SiGeO4 (Cmmm): reaching a target band gap by varying the strain along [100] under uniaxial stress

The question here is at which strain along [100] under uniaxial stress the band gap of SiGeO4 (Cmmm) comes to 3.45 eV, to within 0.01 eV. Calculations with LDA in Quantum ESPRESSO 7.5 are used to find it. We are restricted here to a fixed set of settings, namely -2, -1, 0, +1 and +2 %.

We begin at 0 %, which gives 3.40 eV. Since the result is too low and one run does not show which way to move, a second run follows at -2 %. It yields 3.50 eV.

By a linear estimate through the last two runs, the target lies near -1.0 %. The run at -1 %, the nearest available setting, gives 3.45 eV. The result is within the tolerance of the target value, so no further runs are needed. In total the search took three runs.